### Finding a crystal with a target minimum direct gap among films with (0001) faces

The task is to find a minimum direct gap of 0.691 eV, within 0.100 eV, among 11 films with (0001) faces. Candidates are calculated one at a time using PBEsol in GPAW. The table lists the mean nearest-neighbour distance for each candidate, taken from earlier calculations.

```
candidate         crystal structure                              film  mean nearest-neighbour distance (Å)
Se2C5O8(0001)                     –            8 Å, Se at the surface                               1.4289
CaMg2Bi2(0001)                P-3m1                            22.8 Å                               2.9587
Si3F(0001)                        –  10 Å, H-capped, F at the surface                               1.9844
Te(0001)                          –           12 Å, Te at the surface                               3.0425
Ge15As2N18(0001)                  –            8 Å, As at the surface                               1.8471
ScInO3(0001)                    R-3                            19.1 Å                               2.0632
Al2O3(0001)                    R-3c                            10.8 Å                               1.8156
Ge15Sb2N18(0001)                  –            8 Å, Sb at the surface                               1.9206
TiZnO3(0001)                    R-3                             9.2 Å                               1.8902
C5S2O8(0001)                      –             8 Å, S at the surface                               1.4101
GaAs(0001)                     R-3m                             6.7 Å                               2.3968
```

Among films with (0001) faces, a larger mean nearest-neighbour distance has mostly gone with a smaller minimum direct gap in earlier results, and the search uses this as a guide. The calculation for Si3F(0001), the first candidate, yields a minimum direct gap of 0.952 eV. This is too high, so the next candidate has a larger mean nearest-neighbour distance: ScInO3(0001), with 2.0632 Å. It gives 2.982 eV. The result for ScInO3(0001) moved away from the target, against the rule of thumb, so the mean nearest-neighbour distance is not all that counts. The search continues. Since the value is above the target, we turn to CaMg2Bi2(0001), with a larger mean nearest-neighbour distance of 2.9587 Å. It returns 0.655 eV. This is within the tolerance, so this crystal is the one sought.